**Biaxial strain in the (10-10) plane as a control of the volume per atom in Al4Ni3Cu2Pt (P3m1)**

For Al4Ni3Cu2Pt (P3m1), we seek the biaxial strain in the (10-10) plane giving a volume per atom of 14.083 Å³, with a tolerance of 0.010 Å³, from PW91 calculations carried out in SIESTA. Calculations are available only at -0.5, 0, +0.5 and +1 %.

At 0 %, the first calculation yields 14.151 Å³. It is known that stretching a crystal usually gives it more volume. As the result was too high, the search moved to -0.5 % and obtained 14.078 Å³. With this, the search for 14.083 Å³ is complete after two runs. Interpolation between the runs places the exact value of 14.083 Å³ at about -0.466 %.